**Finding the pressure that gives Mn2SeS (P-6m2) the wanted density**

I looked for the pressure at which Mn2SeS (P-6m2) has a density of 7.29 g/cm³, allowing 0.09 g/cm³ either way, using PBEsol in Quantum ESPRESSO 7.5. Runs are possible only at the following settings: 0, 5, 10, 15 and 20 GPa.

At 0 GPa, the first calculation gave 5.72 g/cm³.

It is known that pressure raises the density. As the value was too low, the next run used 10 GPa, and the result was 6.99 g/cm³.

The direction was right, though the step was too small. A run further on, at 15 GPa, gave 7.27 g/cm³.

As this is within the tolerance, no further runs were needed. The search took three runs in total.